Goal: among 11 films that contain titanium, find one with a surface energy of 0.581 J/m², within 0.070 J/m². Surface energy is calculated one candidate at a time with PBE in VASP. For each candidate, mean nearest-neighbour distance is already known from earlier calculations:

```
candidate      crystal structure    film  mean nearest-neighbour distance (Å)
HfTiO4(100)                I-4m2   3.9 Å                               1.9040
TiSiC2(11-20)               P3m1   4.9 Å                               1.8743
TiNbSi2(010)                Immm   6.8 Å                               2.5880
TiPdSi2(010)              Pmc2_1  14.4 Å                               2.4514
TiCo2Sn(110)             Heusler   4.3 Å                               2.3702
TiGeO4(100)                 Cmmm   6.5 Å                               1.8437
TiSiGe(110)                 F222   8.5 Å                               2.5472
TiW(010)                    Cmmm  11.4 Å                               2.7042
Ti2Ag(001)                I4/mmm  18.1 Å                               2.8511
TiNiO3(0001)                 R-3   9.2 Å                               1.8734
ZrTiSi2(010)              Pmc2_1  10.4 Å                               2.5254
```

Guide for the selection: in earlier results for films that contain titanium, mean nearest-neighbour distances and surface energies mostly rise together.

1. Starting with TiW(010), the surface energy comes out as 2.404 J/m².
2. The result is above target, so TiGeO4(100), with a smaller mean nearest-neighbour distance of 1.8437 Å, is next. It gives 0.299 J/m².
3. The last two points, joined by a straight line, reach the target at mean nearest-neighbour distance ≈ 1.9590 Å. Next HfTiO4(100) (1.9040 Å): 0.614 J/m².

That matches the target of 0.581 J/m², so this crystal is the answer. Search closed after three runs.